Selecting from crystals of space group Cm that contain tellurium by band gap

The question here is which of 12 crystals of space group Cm that contain tellurium has a band gap of 0.21 eV, within 0.04 eV. The band gap is calculated one candidate at a time with PBEsol in Quantum ESPRESSO 7.5. The following table lists the candidates together with their known mean atomic mass.

```
candidate	mean atomic mass (u)
Cd6Te2Se3S	99.89
Hg4TeSeS2	134.13
Zn6Te5Se	92.44
GeSn3TeSe3	99.16
Zn4TeSeS2	66.53
Sn2TeS	99.27
Cd5PbTeSe2S3	95.91
Mg4Te3S	64.01
Zn3CdHg4Te8	133.23
InSbTe3	123.88
Pt3TeSe4S	117.86
Zn4Te3S	84.55
```

Among crystals of space group Cm that contain tellurium, a higher mean atomic mass has mostly gone together with a smaller band gap in earlier results. The search uses this as a guide.

The first candidate is Cd6Te2Se3S, and its band gap comes out as 0.42 eV. This is too high, so a crystal with a higher mean atomic mass is next: InSbTe3, whose mean atomic mass is 123.88 u. It gives 0.18 eV. The search is complete after two runs, with this crystal as the result.